For Th2P2SeS (P2_1/m), the pressure is sought at which the mean nearest-neighbour distance equals 2.8383 Å within a tolerance of 0.0010 Å. The mean nearest-neighbour distance is calculated with r2SCAN using the unnamed plane-wave code. Calculations are available only at 0, 1, 2, 3 and 4 GPa.

The first run, at 2 GPa, gives 2.8454 Å. Because pressure usually brings the atoms closer together, a value that is too high points to 4 GPa as the next setting. This run gives 2.8325 Å. A linear estimate from the last two runs places the target at about 3.1 GPa. The run is made at 3 GPa, the nearest available setting, and gives 2.8384 Å. This lies within the tolerance, and no further runs are required.